The question was at which share of Te replaced by Se the refractive index of MgTe (zinc blende) comes to 2.219, within 0.009. We answered it with PBE calculations in VASP 6.6.1. Only the settings 0, 25, 50, 75 and 100 % can be computed.

At 0 %, the first calculation gave 2.344. Starting at the limit of the range, the first run gave too high a value. The remaining settings all lie on one side of it. Of these, 50 % comes next. Its run gives 2.268. From the last two runs, a linear estimate puts the target at about 82 %. The run at the nearest setting, 75 %, yielded 2.216. This meets the tolerance. In total, the search required three runs.